### Finding the share of Sc replaced by Sb that gives Sc2GeTe2Se2 (I-4m2) the wanted density

For Sc2GeTe2Se2 (I-4m2), we search for the share of Sc replaced by Sb that gives a density of 5.416 g/cm³ within 0.030 g/cm³, calculating each setting with PBE in VASP 6.6.1. Keep in mind that calculations are available only at 0, 25, 50, 75 and 100 %, so the answer has to be one of these settings.

Starting at 100 %, we find 5.758 g/cm³. Result of the first run, at an extreme setting: too high. Settings on one side are therefore excluded, and 75 % is run next. It gives 5.578 g/cm³. A linear estimate from the last two points puts the target near 52 %. We take the closest setting, 50 %, and obtain 5.424 g/cm³. This meets the target of 5.416 g/cm³ within the tolerance, so no further runs are needed.

All runs discussed so far are collected below in the order in which they were made.

```
share replaced (%)  density (g/cm³)
100                           5.758
75                            5.578
50                            5.424
```